The question is which of 10 crystals that contain tin has a formation energy of -0.21 eV/atom. A tolerance of 0.04 eV/atom is allowed. Each candidate is calculated one at a time with PBE+D3(BJ) in VASP.

Earlier calculations give the mean nearest-neighbour distance of each candidate. The table lists these values.

| candidate | mean nearest-neighbour distance (Å) |
|---|---|
| KInSn (half-Heusler) | 3.1780 |
| CaZnSn2O4 (P4mm) | 2.1538 |
| Sn2Te3S (P2/m) | 2.8821 |
| TiSn2Se3S3 (R3) | 2.5290 |
| TiSn2SeS5 (P3m1) | 2.5391 |
| ReSnS4 (P-6m2) | 2.4942 |
| CuSn5O6 (Pmm2) | 2.1250 |
| VSn4SeS9 (P3m1) | 2.5452 |
| VSnSe2S2 (P3m1) | 2.5188 |
| Sn4TeSeS6 (P3m1) | 2.6847 |

For crystals that contain tin, mean nearest-neighbour distances and formation energies mostly rise together in earlier results. So a larger mean nearest-neighbour distance points to a higher formation energy. The choice follows this rule. The search begins with ReSnS4. It gives -0.26 eV/atom. The value is too low. We choose VSnSe2S2, whose mean nearest-neighbour distance is larger, at 2.5188 Å. It returns -0.54 eV/atom. VSnSe2S2 did not behave as expected. Its value moved away from the target. The mean nearest-neighbour distance alone does not decide the result. We continue. Next, with a larger mean nearest-neighbour distance: Sn4TeSeS6 (2.6847 Å), giving -0.20 eV/atom. The result meets -0.21 eV/atom. So this crystal is the answer.